At which biaxial strain in the (001) plane does the strain normal to the plane of Mg3MnO4 (Pm-3m) come to -1.048 %, to within 0.100 %? We answer this question with rigid-ion Morse calculations in LAMMPS. Calculations are available only at the following settings: -2, -1, +1 and +2 %.

Starting at +1 %, we obtain -0.674 %.

Because a crystal that is stretched in a plane usually gets thinner across it, a result that is too high tells us on which side of the current setting to look. The next run uses +2 % and yields -1.308 %.

No available setting meets the target of -1.048 %. It lies between the results for the neighbouring settings +1 % and +2 %, but both fall outside the tolerance. The nearest result is that for +2 %, namely -1.308 %, and linear interpolation places the target at about +1.6 %.